I searched 13 crystals of two elements for a maximum zone-centre phonon frequency without LO shift of 531.57 cm⁻¹, with a tolerance of 20.00 cm⁻¹, calculating one candidate at a time with PBEsol+U in VASP.

The table below lists the volume per atom of every candidate, as known from earlier calculations.

```json
[
  {"candidate": "MgCd", "structure": "CsCl type", "volume per atom (Å³)": 20.6},
  {"candidate": "TiO2", "structure": "I4_1/amd", "volume per atom (Å³)": 11.6},
  {"candidate": "CdO", "structure": "wurtzite", "volume per atom (Å³)": 16.3},
  {"candidate": "LiAg", "structure": "CsCl type", "volume per atom (Å³)": 14.9},
  {"candidate": "ScAl", "structure": "CsCl type", "volume per atom (Å³)": 18.7},
  {"candidate": "MgSc", "structure": "CsCl type", "volume per atom (Å³)": 22.6},
  {"candidate": "TiAl", "structure": "CsCl type", "volume per atom (Å³)": 15.7},
  {"candidate": "ScAg", "structure": "CsCl type", "volume per atom (Å³)": 19.4},
  {"candidate": "LaAg", "structure": "CsCl type", "volume per atom (Å³)": 26.4},
  {"candidate": "MgO", "structure": "wurtzite", "volume per atom (Å³)": 11.8},
  {"candidate": "MnAl", "structure": "CsCl type", "volume per atom (Å³)": 12.4},
  {"candidate": "ZnO", "structure": "wurtzite", "volume per atom (Å³)": 11.2},
  {"candidate": "CdAg", "structure": "CsCl type", "volume per atom (Å³)": 18.2}
]
```

I chose the next candidate using a trend from earlier results: for crystals of two elements, a larger volume per atom mostly means a lower maximum zone-centre phonon frequency without LO shift. For ScAl, my first candidate, the maximum zone-centre phonon frequency without LO shift is 290.54 cm⁻¹. That is too low. The next candidate has a smaller volume per atom. It is TiO2, at 11.6 Å³, and it gives 642.16 cm⁻¹. A straight line through the last two results puts the target at a volume per atom of about 13.8 Å³. Of the candidates left, LiAg comes nearest with 14.9 Å³, and it gives 343.79 cm⁻¹. Linearly, the last two results point to a volume per atom of about 12.8 Å³. The nearest remaining crystal is MnAl with 12.4 Å³. It comes out at 346.63 cm⁻¹. To bring the value up, MgO is chosen for its smaller volume per atom (11.8 Å³). Result: 526.19 cm⁻¹. So this is the crystal I was looking for.